### A screen of crystals of three elements for a chosen bulk modulus

We search 12 crystals of three elements for one with a bulk modulus of 163 GPa to within 7 GPa, running MACE-MPA-0+D3(BJ) calculations in MACE one candidate at a time. The table below lists the mean nearest-neighbour distance for every candidate, taken from earlier calculations.

```
candidate         mean nearest-neighbour distance (Å)
Mg3ZnSe4 (P3m1)                                  2.53
YGaN2 (P-4m2)                                    2.07
Zn3CdSe4 (P-43m)                                 2.49
Al2GaAs3 (Imm2)                                  2.45
GdGa3O6 (R3)                                     1.98
LuTaO4 (I-4m2)                                   2.01
In8As5P3 (P2)                                    2.59
HgZnTe2 (P6_3mc)                                 2.70
ScAlO3 (R32)                                     1.96
HfSi5N8 (R-3m)                                   1.84
LiCu7O4 (P2/m)                                   1.83
AlHO2 (Pnnm)                                     1.39
```

In earlier results for crystals of three elements, mean nearest-neighbour distance and bulk modulus mostly move in opposite directions: a larger mean nearest-neighbour distance tends to mean a lower bulk modulus. First up is Mg3ZnSe4. Its bulk modulus is 53 GPa. With the result below the target, the next choice is GdGa3O6, which has a smaller mean nearest-neighbour distance of 1.98 Å. Its result is 164 GPa. That lies close enough to 163 GPa, so this is the crystal the search was meant to find.